# The pressure at which Ta2C (CdI2 type) reaches a set maximum zone-centre phonon frequency without LO shift

The target is a maximum zone-centre phonon frequency without LO shift of 679.5 cm⁻¹ for Ta2C (CdI2 type), with a tolerance of 1.0 cm⁻¹. The setting varied is the pressure. Each run uses rev-vdW-DF2 in CP2K. Calculations are available only at 0, 3, 6 and 9 GPa.

At 0 GPa, the first run gives 652.0 cm⁻¹. A value that is too low came from the first run. That run used a setting at the end of the range. The remaining candidates all lie on one side. 6 GPa comes next. The result is 670.7 cm⁻¹.

The last two runs define a straight line. It meets the target at about 8.8 GPa. The next run is at 9 GPa, the nearest available setting, and gives 679.3 cm⁻¹. The result matches the target of 679.5 cm⁻¹ within the tolerance. No further run is needed.